The question is which of 11 crystals that contain gallium has a net spin moment per atom outside the frozen 4f shells of 1.71 μB, within 0.05 μB. The net spin moment per atom outside the frozen 4f shells is calculated for one candidate at a time with PBE+U in VASP. The volume per atom of every candidate is known from earlier calculations. It is listed below.

| candidate | structure | volume per atom (Å³) |
|---|---|---|
| Eu3Dy5Ga3Co | P6_3mc | 26.87 |
| Gd3Ho2Ga3 | P6_3/mcm | 26.61 |
| GdDy4Ga3 | I4/mcm | 25.94 |
| Gd2ErGa8Ni3 | Immm | 17.48 |
| EuEr2Ga3Ru2 | Cmcm | 21.09 |
| NdEu2GaCo3 | Cmcm | 21.73 |
| GdHo2Ga9Ni2 | Immm | 17.78 |
| Gd2DyGa9Au2 | C2/m | 19.58 |
| Eu3Ho5MnGa3 | P6_3mc | 27.46 |
| Eu2TmGa8Ir3 | Immm | 19.09 |
| Gd2HoGa4Cu4 | C2/m | 18.60 |

The choice of candidate follows a rule for crystals that contain gallium. In earlier results, a larger volume per atom mostly came with a larger net spin moment per atom outside the frozen 4f shells.

1. The search starts with GdHo2Ga9Ni2. The result is 0.52 μB.
2. The result falls short. Next comes GdDy4Ga3, with a larger volume per atom of 25.94 Å³. The calculation gives 0.95 μB.
3. A result that is too low calls for a larger volume per atom. The candidate Eu3Ho5MnGa3 has 27.46 Å³. It yields 1.67 μB.

The crystal matches the target within the tolerance. No further candidates are needed.